Which of these 8 crystals that contain aluminium reaches a Debye temperature of 402.8 K? A miss of up to 10.0 K is allowed. We compute the Debye temperature of one candidate after another, using PET-OMat-S in UPET. The mean atomic mass of each candidate is known in advance. Here it is.

```
candidate    structure  mean atomic mass (u)
Al8P3N5           P3m1                 23.68
AlGa3In2N6          Cm                 45.82
AlGaAsP     I2_12_12_1                 50.65
Al2Cu3Ag          P3m1                 58.75
AlTe         rock salt                 77.29
AlWC2            P-6m2                 58.71
AlIn2P3          I-4m2                 58.26
AlGaInN3          P2_1                 42.26
```

We use a rule from earlier results for crystals that contain aluminium. A higher mean atomic mass usually comes with a lower Debye temperature. This guides the choice.

1. First up is AlGaInN3, with a result of 577.4 K.
2. Too high. The next candidate should have a higher mean atomic mass. We take Al2Cu3Ag (58.75 u), which gives 230.9 K.
3. Drawing a straight line through the last two results suggests a mean atomic mass of about 50.57 u. Next is AlGaAsP, which comes nearest with 50.65 u. It returns 397.4 K.

That matches 402.8 K. The search ends after three runs.